Which pressure gives Mg2SnO4 (spinel) a lattice parameter a of 8.6613 Å, to within 0.0080 Å? Calculations with rigid-ion Morse in LAMMPS are used to find out. Consider only 0, 2.5, 5 and 10 GPa, since runs at any other setting are not possible here.

A first calculation at 5 GPa gives 8.5709 Å. The current result is too low. It is known that pressure usually shortens the lattice parameters. The search therefore moves to 0 GPa, which gives 8.6602 Å. The tolerance is satisfied, and the search is complete.